This section describes a search for the biaxial strain in the (0001) plane that brings the band gap of MgSiO3 (R-3) to 7.895 eV, within a tolerance of 0.090 eV. All runs used HSE06@PBE in GPAW 26.7.0. The crystal structures used here had been relaxed beforehand with r2SCAN. Only the settings -3, -1.5, 0, +1.5 and +3 % are accessible in these calculations.

We started at -3 %, which gives 8.761 eV. Because the first run was made at an extreme setting and its value came out too high, the search can move in one direction only. With -1.5 %, the result is 8.503 eV.

Fitting a straight line to the last two points gives an estimate of about +2.0 %. The next run is at the nearest available setting, +1.5 %, and gives 7.703 eV. The values at -1.5 % and +1.5 % lie on either side of the target, so we tried 0 %, which lies between them, and obtained 8.145 eV. Settings 0 % and +1.5 % are adjacent, and their results enclose the target of 7.895 eV. Neither is close enough, however. The best available choice is +1.5 %, which gives 7.703 eV. Drawing a straight line between the two results, one would expect the target near +0.8 %.